### Selecting one of the crystals that contain fluorine by its Debye temperature

Among 12 crystals that contain fluorine, I searched for one whose Debye temperature equals 313.5 K to within 10.0 K, using PBE calculations in Quantum ESPRESSO, one candidate at a time.

The table below gives the volume per atom of every candidate, taken from earlier calculations.

| candidate | structure | volume per atom (Å³) |
|---|---|---|
| BaSrCl2F2 | Imma | 22.4 |
| CsKGaAgF6 | F-43m | 17.2 |
| RbF | rock salt | 23.6 |
| MnTlF3 | cubic perovskite | 15.9 |
| Na2HF | P4/mmm | 13.6 |
| CaF2 | fluorite | 13.9 |
| KYF4 | R-3m | 16.5 |
| RbKCd2F6 | Fm-3m | 18.0 |
| NaMnF3 | cubic perovskite | 14.7 |
| RbKCa2F6 | Fm-3m | 18.1 |
| Tl2SiF6 | Fm-3m | 18.1 |
| Cs2PbF6 | Fm-3m | 23.9 |

In earlier results for crystals that contain fluorine, the ones whose volume per atom is larger mostly have a Debye temperature that is lower. This trend, which I apply only within crystals that contain fluorine, guided the choice.

For the first candidate, CsKGaAgF6, the calculation gives 185.9 K. Because this is too low, I picked CaF2 next, with a smaller volume per atom (13.9 Å³). The calculation yields 484.4 K. Linearly, the last two results suggest a volume per atom of roughly 15.8 Å³. The nearest remaining candidate, MnTlF3 (15.9 Å³), gives 250.2 K. Drawing a straight line through the two most recent results gives a volume per atom of roughly 15.4 Å³. I therefore calculated NaMnF3 (14.7 Å³), the nearest candidate left, and obtained 362.8 K. The closest value I obtained was 362.8 K, for NaMnF3. Taken together with the rule used to guide the search, the results so far place the volume per atom of the wanted crystal between 14.7 Å³ and 15.9 Å³. Because none of the remaining untried candidates lies in that window, the search ends here without a match.